We have 10 crystals that contain phosphorus and want the one with a density of 5.7 g/cm³, allowing 0.1 g/cm³. The density is calculated with PET-MAD-S 1.6 in UPET 0.3.1 for one candidate at a time. The following table gives the known mean atomic mass for each candidate.

```
candidate            mean atomic mass (u)
Li2PbAsP (P4mm)                     65.40
GaAlP2 (Cm)                         39.66
Al4SbAsP2 (Pm)                      45.82
Ga3SbPN (P3m1)                      62.65
GaIn3P4 (I-43m)                     67.26
Lu2Sc2As3P (I4/mmm)                 86.95
Li4Zn4Sb3P (P-43m)                  57.13
In5As2P3 (I-4m2)                    81.69
Al4As3PO16 (I-4)                    25.82
TaNb6P7 (P-6m2)                     68.23
```

We pick candidates with one trend in mind. In earlier results for crystals that contain phosphorus, a higher mean atomic mass mostly came with a higher density.

For Li2PbAsP, our first candidate, the calculation gives 5.1 g/cm³.

Since we are below the target, we move to a higher mean atomic mass and try TaNb6P7, with a mean atomic mass of 68.23 u. This gives 7.1 g/cm³.

That is too high, so the next candidate should have a lower mean atomic mass: GaIn3P4, with 67.26 u. It gives 5.7 g/cm³.

The result is within the tolerance, and this crystal is the one the search was after.